### Finding the biaxial strain in the (001) plane that gives VCuSeS (Pmm2) a chosen mean nearest-neighbour distance

Calculations with LDA in CP2K are used to find at which biaxial strain in the (001) plane the mean nearest-neighbour distance of VCuSeS (Pmm2) equals 2.2720 Å, within 0.0004 Å. Calculations are available only at -1, -0.5, 0, +0.5 and +1 %.

The first run, at -1 %, gives 2.2630 Å. So far the value is too low. It is known that stretching a crystal usually moves its atoms apart, and this points to 0 % as the next setting. The calculation there gives 2.2672 Å.

By a linear estimate from the last two runs, the target lies at about +1.14 %. The closest setting that can be used is +1 %, and it gives 2.2720 Å. Since the value is now within the tolerance, no further runs are needed. The search took three runs in all.